Using PBEsol in GPAW 26.7.0, we compute the maximum atomic spin moment of 10 crystals that contain tantalum one by one until a candidate reaches 0.50 μB within 0.08 μB. The following table collects the density of states near the Fermi level of each candidate as obtained in earlier calculations.

| candidate | DOS within 0.2 eV of the Fermi level (states/eV per atom) |
|---|---|
| Ta4VN5 (I4/m) | 0.5 |
| TiTaO4 (P-4m2) | 0.7 |
| TiTaAl3Co3 (P-4m2) | 1.0 |
| TaMnGa2 (Cmmm) | 0.6 |
| TaMn (Cmmm) | 1.0 |
| TaCrN2 (I4mm) | 0.6 |
| Ca2TaFeO6 (P4/mmm) | 0.3 |
| TaVS2 (R-3m) | 1.1 |
| TaCoNiIr (Pmmm) | 0.6 |
| TaCo2Sn (Heusler) | 1.1 |

The choice of candidates follows a trend seen in earlier results for crystals that contain tantalum. In these, a higher density of states near the Fermi level usually comes with a smaller maximum atomic spin moment. The first candidate is Ta4VN5, whose maximum atomic spin moment comes out at 1.32 μB. Since the result is too high, the next candidate has a higher density of states near the Fermi level. TiTaO4 (0.7 states/eV per atom) gives 0.59 μB. The value exceeds the target. We therefore choose TaMn, whose density of states near the Fermi level is higher at 1.0 states/eV per atom, and obtain 0.52 μB. The crystal thus meets the target of 0.50 μB, and no further candidate is needed.